The strain along [100] under uniaxial stress that brings the mean nearest-neighbour distance of MnCoNi2 (Pmmm) to 2.4276 Å ± 0.0007 Å is sought, using PBEsol in the unnamed code. Only the following settings are available for runs: -1, -0.5, 0, +0.5 and +1 %.

The first run, at +0.5 %, gives 2.4424 Å. The value is too high. Since stretching a crystal usually moves its atoms apart, the next run uses -0.5 %, which gives 2.4341 Å.

From a straight line through the last two points, the target lies near -1.28 %. At -1 %, the nearest setting, the result is 2.4277 Å. The target is met within the tolerance, which ends the search.

The table gives every run from the preceding steps, ordered as they were performed.

```
strain (%),mean nearest-neighbour distance (Å)
0.5,2.4424
-0.5,2.4341
-1,2.4277
```